Using PW91 in VASP 6.6.1, we calculate the minimum direct gap of 11 crystals that contain cadmium one by one until a value of 0.99 eV, within 0.07 eV, is found.

For all candidates, the mean atomic mass is known in advance, as given in the following table.

\begin{tabular}{lrr}
\hline
candidate & structure & mean atomic mass (u) \\
\hline
ZnCdTe2 & P-4m2 & 108 \\
CdPtF6 & R-3 & 53 \\
MgCdTeS & P3m1 & 74 \\
Cd2SnPb2Se5 & R3m & 115 \\
MgCdSeS & R3m & 62 \\
RbCdCl3 & cubic perovskite & 61 \\
ZnCdSeS & R3m & 72 \\
KCdCl3 & cubic perovskite & 52 \\
Cd2SnPb2S5 & R3m & 92 \\
CdZnS2 & P-4m2 & 60 \\
CdTe & zinc blende & 120 \\
\hline
\end{tabular}

Among crystals that contain cadmium, a higher mean atomic mass has mostly gone together with a smaller minimum direct gap in earlier results, and the choice of candidates is guided by this. Starting with MgCdSeS, we obtain a minimum direct gap of 1.60 eV. Because this is too high, the search moves to Cd2SnPb2S5, a crystal with a higher mean atomic mass of 92 u. Its result is 0.70 eV. A linear estimate from the last two results places the target near a mean atomic mass of 82 u. The closest remaining candidate is MgCdTeS (74 u), which yields 0.64 eV. The calculation for MgCdTeS does not follow the rule of thumb, since the result moves away from the target. Other factors besides the mean atomic mass matter, so we continue. With the result below the target, we continue with ZnCdSeS, whose mean atomic mass is lower at 72 u. It gives 1.03 eV. This value agrees with the target of 0.99 eV within the tolerance, so this crystal is the one looked for.